At what share of S replaced by Se does the band gap of In2S3 (Cc) reach 1.390 eV, to within 0.030 eV? Calculations with PBEsol in the unnamed plane-wave code answer the question. Only certain settings are open to the calculations here, namely 0, 33.3, 66.7, 83.3 and 100 %.

At 83.3 %, the starting point, the result is 0.978 eV. That is too low, and a single run does not show which way to go, so a second is made at 66.7 %. It gives 1.092 eV. Drawing a straight line through the two most recent results puts the target near 23 %. We run at 33.3 %, the closest setting on offer, and get 1.390 eV. That settles it: 33.3 % gives 1.390 eV, close enough to 1.390 eV, after three runs.